### Identification of a crystal with a target Debye temperature among crystals that contain lithium

Among 10 crystals that contain lithium, the one with a Debye temperature of 193 K, within 20 K, was sought. The Debye temperature was calculated for one candidate at a time at the PBEsol level with VASP 6.6.1. Earlier calculations provide the volume per atom for every candidate. These values are given below.

| candidate | volume per atom (Å³) |
|---|---|
| Li2ZrN2 (P-3m1) | 9.984 |
| Li2Be2SbAs (P-6m2) | 17.017 |
| LiGa2CuTe4 (I-4) | 27.857 |
| Li8SeO3 (Pm-3m) | 10.291 |
| Li2MgAg3 (P-3m1) | 16.033 |
| Li2HfN2 (P-3m1) | 9.747 |
| LiInPtSn (F-43m) | 17.801 |
| LiMgP (half-Heusler) | 17.718 |
| LiCu2Si (Heusler) | 11.496 |
| Li2AgN (P4/mmm) | 15.618 |

Among crystals that contain lithium, a larger volume per atom has been found in earlier results to go mostly with a lower Debye temperature, and the selection was guided accordingly.

For Li2MgAg3, the first candidate, the Debye temperature was calculated as 222 K. The value being above the target, the next candidate was Li2Be2SbAs, which has a larger volume per atom (17.017 Å³). It gave 373 K. With Li2Be2SbAs, the result departed from the target despite the rule of thumb, so the volume per atom is evidently not decisive on its own. The search was then continued. Since the value exceeded the target, LiInPtSn, with a larger volume per atom of 17.801 Å³, was calculated next, yielding 190 K. With this value, the crystal sought was found, and no further candidates were examined.